A set estimated Vickers hardness sought among crystals of space group Pmm2

Task: find which of 12 crystals of space group Pmm2 had an estimated Vickers hardness of 5.2 GPa, within 0.1 GPa. The estimated Vickers hardness was calculated with PET-OMAD-S in UPET, one candidate at a time. For each candidate the mean nearest-neighbour distance had been calculated before. The table gives these values.

```
candidate    mean nearest-neighbour distance (Å)
Ga3InSb4                                   2.667
Ga2In2SbAs3                                2.537
Si2SnC                                     2.113
In6Sb3AsP2                                 2.673
Si11Ge                                     2.354
Al6Sb3AsP2                                 2.504
Si5Sn3                                     2.466
AlGaSbAs                                   2.525
Al4SbAs2P                                  2.442
In3BAs2P2                                  2.313
Ga6Sb3AsP2                                 2.491
Al4As3P                                    2.416
```

Previous results for crystals of space group Pmm2 had shown that the estimated Vickers hardness was mostly lower where the mean nearest-neighbour distance was larger. This was used to pick candidates.

First candidate: Al4As3P. Its estimated Vickers hardness came out as 5.6 GPa.

Above target, so the search went to Si5Sn3, whose mean nearest-neighbour distance of 2.466 Å is larger. Result: 4.4 GPa.

A linear estimate gave a mean nearest-neighbour distance of about 2.433 Å for the target. Among the remaining crystals, Al4SbAs2P (2.442 Å) came nearest. It gave 5.2 GPa.

That matched the target of 5.2 GPa within the tolerance, and the search among crystals stopped here.